Screening of crystals of three elements for a given transverse speed of sound

Calculations with PET-OMat-S in UPET 0.3.1 were used to find which of 11 crystals of three elements has a transverse speed of sound of 1.88 km/s, within 0.10 km/s. We calculated one candidate at a time.

Previous calculations give the volume per atom of all candidates. They are summarised in the table that follows.

| candidate | structure | volume per atom (Å³) |
|---|---|---|
| Hg2Re2O7 | Fd-3m | 13.11 |
| Y2ScN3 | Immm | 13.69 |
| Ti2PI | P-6m2 | 18.93 |
| ScTaSn2 | Pmn2_1 | 22.06 |
| Ge5Sn2Pb3 | I-4m2 | 32.09 |
| AlCo5Si4 | P4/mmm | 10.98 |
| Rb2WBr6 | Fm-3m | 35.19 |
| Ga6InN7 | R-3m | 10.24 |
| YVAl6 | I4mm | 17.17 |
| Ca2PBr | R-3m | 27.54 |
| AlCoCu | half-Heusler | 14.07 |

In earlier results for crystals of three elements, crystals whose volume per atom is larger mostly have a lower transverse speed of sound. We rely on this trend when selecting candidates.

We started with Rb2WBr6, which gave 0.99 km/s. Since the value was below the target, we chose a crystal with a smaller volume per atom. The choice was Ca2PBr, at 27.54 Å³, which gave 2.68 km/s. A linear estimate based on the last two results points to a volume per atom of about 31.16 Å³. The next candidate was therefore Ge5Sn2Pb3, at 32.09 Å³, which gave 1.86 km/s. It is therefore the crystal that was looked for. The search required three runs.